The task is to find the share of S replaced by Te that brings the maximum zone-centre vibration frequency of Ga2SeS (single layer) to 292.89 cm⁻¹, within 1.00 cm⁻¹. Each run is a calculation with MACE-MPA-0+D3(BJ) in MACE. Only the settings 0, 33.3, 66.7 and 100 % are available for the calculations.

We begin at 0 %. The result is 309.20 cm⁻¹. The first setting lies at the end of the range. Its value is too high. So the search continues on the one side that is left, with 33.3 %. This gives 296.22 cm⁻¹. We are closer, but still short of the target. We push on to 66.7 % and get 288.88 cm⁻¹. We cannot hit 292.89 cm⁻¹ with any available setting. The two neighbours 33.3 % and 66.7 % bracket it, but both fall outside the tolerance. The closer one is 33.3 %, which gives 296.22 cm⁻¹. By linear interpolation, the target corresponds to about 48 %.